We want to find which of 8 crystals that contain potassium has an effective electron mass of 0.514 mₑ, within 0.010 mₑ. We calculate the effective electron mass for one candidate at a time with TASK in GPAW. For the geometry, we rely on a prior relaxation with PBEsol.

From earlier calculations, I already know the band gap of every candidate:

```
candidate  structure  band gap (eV)
KF         rock salt           10.1
KLaS2           R-3m            4.0
KLiZnTe2       I-4m2            3.0
KLiHgTe2       I-4m2            1.5
KLiMgTe2       I-4m2            3.9
K3TeF          Pm-3m            5.2
KLiCdTe2       I-4m2            2.8
KInS2           R-3m            3.3
```

Earlier results for crystals that contain potassium show that those with a larger band gap mostly have a larger effective electron mass. I use this to guide the choice.

1. We begin the search with KLiHgTe2. Its effective electron mass comes out as 0.191 mₑ.
2. Because the result is too low, we move to a larger band gap and choose KLaS2 (4.0 eV). Its result is 0.799 mₑ.
3. We fit a straight line to the last two results and obtain a band gap of about 2.8 eV for the target. The closest remaining candidate, KLiCdTe2 with 2.8 eV, gives 0.262 mₑ.
4. A linear estimate from the last two results points to a band gap of about 3.4 eV. KInS2 comes closest among those left, with 3.3 eV, and gives 0.513 mₑ.

The result falls within the tolerance, so this is the crystal the search is after.